Finding the pressure at which TiWSe2S2 (P3m1) reaches a target density

The question: at which pressure does the density of TiWSe2S2 (P3m1) reach 6.954 g/cm³, within 0.050 g/cm³? We answer it with vdW-DF-cx calculations in SIESTA. The available settings are 0, 1.5, 3 and 6 GPa. No other values can be run.

We start at 0 GPa. The result is 6.505 g/cm³. We try 1.5 GPa next, because the value is too low and pressure raises the density. The run gives 6.693 g/cm³.

From the last two runs, a linear estimate gives about 3.6 GPa. The closest setting we can use is 3 GPa. This gives 6.849 g/cm³. Not far enough yet. The next run goes on to 6 GPa. It gives 7.105 g/cm³. The search ends without a match. The target of 6.954 g/cm³ falls between the results for 3 GPa and 6 GPa. These are neighbouring settings, but both miss the tolerance. We report 3 GPa, which gives 6.849 g/cm³. Linear interpolation puts the target near 4.2 GPa.